### Searching crystals of 5 elements for a crystal with a wanted effective electron mass

Among 9 crystals of 5 elements, we look for an effective electron mass of 0.259 mₑ, allowing 0.030 mₑ. Candidates are calculated one after another with PBE in SIESTA 5.4.2. Before the calculations, the structures were relaxed using PBEsol. We start from the band gap of the candidates, as found in earlier calculations.

```
candidate       structure  band gap (eV)
RbKY2Cd2As4            Cm            0.8
BaSrZrPbO6          F-43m            2.3
Al2GaInSbAs3           P1            0.8
Sr3CaTi2Pb2O12        P-4            1.7
Y2Sc6AlGaN10           P1            0.3
Mg4SiGeSn2N8           P1            2.2
MgCdCu4Si2Se8          Pm            0.8
RbLiTaNbO6            R3m            2.5
Sc2TaNbGe4O16          C2            2.9
```

Among crystals of 5 elements, a larger band gap has mostly gone with a larger effective electron mass in earlier results. We use this to pick candidates.

The first candidate is Sc2TaNbGe4O16, with an effective electron mass of 2.800 mₑ.

The value is above the target. The next candidate should have a smaller band gap. Y2Sc6AlGaN10 has 0.3 eV, and it gives 0.266 mₑ.

With this result the crystal meets the target of 0.259 mₑ, and we stop after two runs.